### Screening of crystals of space group C2/m for a chosen minimum direct gap

Which of 9 crystals of space group C2/m comes to a minimum direct gap of 1.97 eV, within 0.10 eV? Calculations with revTPSS in VASP 6.6.1, made one candidate at a time, answer this. The crystal structures were relaxed beforehand with a different method, r2SCAN. The following table gives the known mean atomic mass for every candidate.

```
candidate,mean atomic mass (u)
HfTi3O8,38
In2O3,56
Zr3Hf2O10,53
YScIn2N4,52
Ga2O3,37
ScIn2BN4,43
ScAlIn2N4,45
Al2O3,20
Pb5SeS4,124
```

Earlier results show a tendency among crystals of space group C2/m: a higher mean atomic mass mostly goes with a smaller minimum direct gap. This served as a guide for the choice.

I began with ScIn2BN4, which gave 0.26 eV. To bring the value up, I chose Al2O3, whose mean atomic mass is lower at 20 u. Its result was 5.05 eV. From the last two results, a linear estimate pointed to a mean atomic mass of about 35 u. Among the remaining candidates, Ga2O3 was closest, with 37 u, and its result was 2.42 eV. I estimated the required mean atomic mass at about 40 u with a straight line through the last two points. HfTi3O8, at 38 u, was the closest match left and gave 2.05 eV. Its value matches the target of 1.97 eV within the tolerance, so this is the crystal I was looking for.